The strain along [010] under uniaxial stress at which TaNbO5 (Pmc2_1) reaches a given transverse strain

The runs below search for the strain along [010] under uniaxial stress that gives TaNbO5 (Pmc2_1) a transverse strain of 0.30 %, allowing 0.04 % either way. They were done with AM05 in SIESTA 5.4.2. Within this data set, results can only be looked up at -1, -0.5, +0.5 and +1 %.

At +0.5 %, the first calculation gives -0.19 %. We know that a crystal that is stretched in one direction usually shrinks across it. With the value so far too low, the next run is placed at -1 %. It gives 0.49 %. Drawing a straight line through the last two results puts the target near -0.58 %. The closest setting that can be used is -0.5 %, and it gives 0.29 %. Since this falls within the tolerance, the search is complete.